Finding the strain along [11-20] under uniaxial stress that gives VWSeS3 (P3m1) a chosen density

The task is to find the strain along [11-20] under uniaxial stress at which VWSeS3 (P3m1) has a density of 6.32 g/cm³, within 0.01 g/cm³, using PBE+D3(BJ) in the unnamed plane-wave code. The choice is limited to 0, +1, +2 and +3 %, since runs are possible only there.

At +1 %, the first run gives 6.39 g/cm³.
The value so far is too high. Since stretching a crystal usually lowers its density, the next setting is +2 %, which gives 6.36 g/cm³.
The last two runs, joined by a straight line, point to about +3.3 %. At +3 %, the nearest available setting, the value is 6.32 g/cm³.
That is close enough to 6.32 g/cm³. The search needed three runs in all.